Progress on adjusting biaxial strain in its plane to bring the electron affinity of Ga3TeSeS (single layer) to a target value

Using r2SCAN in VASP 6.6.1, we search for the biaxial strain in its plane that brings the electron affinity of Ga3TeSeS (single layer) to 3.85 eV, accepting any result within 0.03 eV. The available settings are 0, +0.75, +1.5 and +3 %, and any answer must come from this list.

Our first calculation was done at +3 %. It gives 4.21 eV.

The first run already used the setting at the end of the range, and its value came out too high. Only settings on one side remain, so the next run used +0.75 %, which gave 3.83 eV. The value is within the tolerance, and we stopped the search at this point, after two runs in total.